**Sb2Te3 (R-3m) with the pressure varied to match a required maximum zone-centre phonon frequency without LO shift**

Task: find the pressure that gave Sb2Te3 (R-3m) a maximum zone-centre phonon frequency without LO shift of 174.57 cm⁻¹, to within 0.80 cm⁻¹. The calculations were done with PBE+D3(BJ) in VASP. Only 0, 1.5, 3 and 6 GPa were open to calculation, so the answer had to be chosen from among these values.

At 0 GPa, the first calculation gave 167.25 cm⁻¹. With the first run at the end of the available range and its result too low, every remaining candidate lay on one side. We took 3 GPa next and obtained 174.76 cm⁻¹.

This fell within the tolerance, so the search was complete after two runs. Between the runs, interpolation gave about 2.92 GPa as the setting for exactly 174.57 cm⁻¹.